The minimum direct gap of 11 crystals that contain phosphorus is to be calculated with LDA in Quantum ESPRESSO, one candidate at a time, until one meets 1.309 eV within 0.100 eV. Before these calculations, the structures had been relaxed with r2SCAN. Each candidate's mean atomic mass, already known, appears in the table below.

| candidate | mean atomic mass (u) |
|---|---|
| Al3In2AsP4 (R3m) | 50.9 |
| GaIn3P4 (Pmm2) | 67.3 |
| AlInP2 (P-4m2) | 50.9 |
| BP (zinc blende) | 20.9 |
| B6AsP5 (Cm) | 24.6 |
| AlGa4As2P3 (R3m) | 54.9 |
| Al7As6P (R3m) | 47.8 |
| Al5As4P (Imm2) | 46.6 |
| B3SbP2 (Cmc2_1) | 36.0 |
| AlP (zinc blende) | 29.0 |
| AlSiP (R3m) | 28.7 |

Since earlier results for crystals that contain phosphorus show a higher mean atomic mass mostly accompanying a smaller minimum direct gap, the search among them relied on this tendency.

The first calculation, for AlP, yields 2.983 eV. With the result too high, the search moves to AlGa4As2P3, whose mean atomic mass of 54.9 u is higher, and obtains 0.963 eV. This is too low, so a crystal with a lower mean atomic mass comes next: Al7As6P, whose mean atomic mass is 47.8 u. It gives 1.842 eV. This is too high, so a crystal with a higher mean atomic mass comes next: Al3In2AsP4, whose mean atomic mass is 50.9 u. It gives 1.379 eV. That places it within the tolerance, and the search concludes after four runs.